### Screening crystals that contain iridium for a prescribed maximum zone-centre phonon frequency without LO shift

This search goes through 13 crystals that contain iridium to find a maximum zone-centre phonon frequency without LO shift of 368.0 cm⁻¹ within 9.0 cm⁻¹. The calculations use PET-OMAD-S in UPET, one candidate at a time. The table gives the known mean atomic mass for every candidate.

```
candidate  structure  mean atomic mass (u)
Al3Cu2Ir      P4/mmm                    67
GaIr2Sn        P-6m2                   143
Al3Rh2Ir        Cmmm                    80
LiIn2Ir      Heusler                   107
LaIrP         I4_1md                   121
LaIr2Si2      I4/mmm                   116
Ti2Ir         I4/mcm                    96
NbIr          P4/mmm                   143
RhIr          P4/mmm                   148
Li2ZnIr        F-43m                    68
GaIr       CsCl type                   131
IrPb       CsCl type                   200
AgIrSi2       Pmn2_1                    89
```

Earlier results are available for crystals that contain iridium. They show that the maximum zone-centre phonon frequency without LO shift mostly falls as the mean atomic mass rises, so a higher mean atomic mass points to a lower maximum zone-centre phonon frequency without LO shift. This guides the selection.

Candidate 1 is GaIr2Sn. Its maximum zone-centre phonon frequency without LO shift is 192.8 cm⁻¹.

Too low a result calls for a lower mean atomic mass. The candidate Al3Rh2Ir, at 80 u, gives 349.2 cm⁻¹.

From a straight line through the last two results, the target lies at a mean atomic mass of about 72 u. The next candidate is Li2ZnIr, with 68 u. Its result is 424.9 cm⁻¹.

By the search rule and the results so far, the wanted crystal should have a mean atomic mass from 68 u to 80 u. Among the untried candidates, none has a mean atomic mass in this range. The search therefore ends here. The closest result is 349.2 cm⁻¹, obtained for Al3Rh2Ir.